**Which strain along [001] under uniaxial stress brings the transverse strain of SiO2 (Pna2_1) to a set value**

The question is which strain along [001] under uniaxial stress gives SiO2 (Pna2_1) a transverse strain of 0.16 %, to within 0.01 %, and it is answered by PBE calculations in VASP. Here the available settings are -3, -1.5, +1.5 and +3 %, and results exist for no others.

At -1.5 %, the first run gives a value of 0.08 %. The result up to now is too low. It is known that a crystal that is stretched in one direction usually shrinks across it, so the setting should be changed in that sense, and we therefore try -3 %, obtaining 0.15 %. This meets the target of 0.16 % within the tolerance, which ends the search.